## Selecting from crystals of space group P4mm a crystal of given minimum direct gap

This section follows a search among 11 crystals of space group P4mm for a minimum direct gap of 4.72 eV, within 0.07 eV, in which the candidates are calculated one at a time with PBE0 in VASP. All structures had first been relaxed with PBE, and the present calculations were carried out on these relaxed structures.

For guidance we have the mean atomic mass of each candidate, which is known in advance and given in the following table.

```
candidate	mean atomic mass (u)
NaBiCl2F2	57
TiSnPb2O6	68
Ba2ZrTiO6	51
HfTiPb2O6	74
NaBiI2F2	87
BaTiO3	47
Ba2TiSnO6	54
NaBiBr2F2	72
Sr2ZrTiO6	41
PbTiO3	61
CaTiO3	27
```

Earlier results for crystals of space group P4mm show that those with a higher mean atomic mass mostly have a smaller minimum direct gap. This guides the choice among the candidates. A first calculation, for TiSnPb2O6, gives 4.03 eV. To raise the result, a crystal with a lower mean atomic mass is chosen, namely Ba2ZrTiO6 at 51 u, and it yields 4.68 eV. The value lies within the tolerance, so this is the crystal the search was meant to find.